A search over the strain along [0001] under uniaxial stress for a target mean nearest-neighbour distance in Al3AsP2 (P3m1)

Here I looked for the strain along [0001] under uniaxial stress that gives Al3AsP2 (P3m1) a mean nearest-neighbour distance of 2.4016 Å, allowing a deviation of 0.0008 Å. All runs used PBE in the unnamed plane-wave code. Keep in mind that we can only run the calculations at -1, -0.5, 0, +0.5 and +1 %, so the answer has to be one of those settings.

I started at 0 %, which gives 2.4064 Å.

The current result is too high, and stretching a crystal usually moves its atoms apart. Putting those two together, the next setting to try was −0.5 %. It gave 2.4019 Å.

That is within the tolerance, so the search stops here.